Lattice parameter a of Sn (diamond) as a function of pressure

The pressure giving Sn (diamond) a lattice parameter a of 6.57 Å (within 0.01 Å) is sought. Each run uses PET-OMat-S in UPET. Runs are available only at 0, 0.5, 1, 1.5 and 2 GPa.

Initial setting 0 GPa, result 6.65 Å. The result is too high, and pressure usually shortens the lattice parameters. That points to 1 GPa, which was run next and gives 6.60 Å.

From a linear fit to the last two runs, target near 1.60 GPa. Closest setting 1.5 GPa gives 6.57 Å. That meets the tolerance. No further runs needed.